# Finding a crystal with a given surface energy among films that contain scandium

The aim was to find, among 14 films that contain scandium, one whose surface energy is 2.23 J/m² to within 0.07 J/m², calculating candidates one after another with PET-OMat-S in UPET. From earlier calculations, the candidates have the following values of mean nearest-neighbour distance.

<table>
<tr><th>candidate</th><th>crystal structure</th><th>film</th><th>mean nearest-neighbour distance (Å)</th></tr>
<tr><td>Sc4InN5(110)</td><td>I4/mmm</td><td>9.0 Å</td><td>2.20</td></tr>
<tr><td>ScAlN2(11-20)</td><td>R-3m</td><td>6.1 Å</td><td>1.94</td></tr>
<tr><td>Sc2AlIn2N5(100)</td><td>C2/m</td><td>9.1 Å</td><td>2.13</td></tr>
<tr><td>ScNbSi4(110)</td><td>F222</td><td>4.2 Å</td><td>2.51</td></tr>
<tr><td>ScInO3(001)</td><td>C2/m</td><td>13.1 Å</td><td>2.10</td></tr>
<tr><td>CaSc2ZrO6(010)</td><td>P2_1/c</td><td>10.3 Å</td><td>2.04</td></tr>
<tr><td>Sc4GaN5(110)</td><td>C2/m</td><td>11.9 Å</td><td>2.09</td></tr>
<tr><td>Sc2GeTe4(100)</td><td>I-4m2</td><td>5.9 Å</td><td>2.79</td></tr>
<tr><td>Sc3GaIn2N6(010)</td><td>C2/m</td><td>4.8 Å</td><td>2.14</td></tr>
<tr><td>ScCuTe2(11-20)</td><td>P3m1</td><td>6.4 Å</td><td>2.65</td></tr>
<tr><td>YScInN3(100)</td><td>C2/m</td><td>9.8 Å</td><td>2.16</td></tr>
<tr><td>Sc2S3(010)</td><td>C2/m</td><td>21.9 Å</td><td>2.53</td></tr>
<tr><td>Y2ScInN4(100)</td><td>I4/mmm</td><td>4.8 Å</td><td>2.23</td></tr>
<tr><td>YScPb(100)</td><td>I4/mmm</td><td>6.7 Å</td><td>3.13</td></tr>
</table>

Earlier results for films that contain scandium show that those with a larger mean nearest-neighbour distance mostly have a lower surface energy, which guides the choice among these candidates. We started with Sc3GaIn2N6(010), which gives 1.94 J/m². Too low, so a smaller mean nearest-neighbour distance was needed next. CaSc2ZrO6(010), with a mean nearest-neighbour distance of 2.04 Å, yields 0.44 J/m². The result for CaSc2ZrO6(010) moved away from the target, against the rule of thumb, so the mean nearest-neighbour distance is clearly not all that counts. We continued the search nonetheless. Since the result is too low, we chose ScAlN2(11-20), whose mean nearest-neighbour distance is smaller at 1.94 Å, and obtained 2.29 J/m². With this the target of 2.23 J/m² is met within the tolerance, and this crystal is the answer.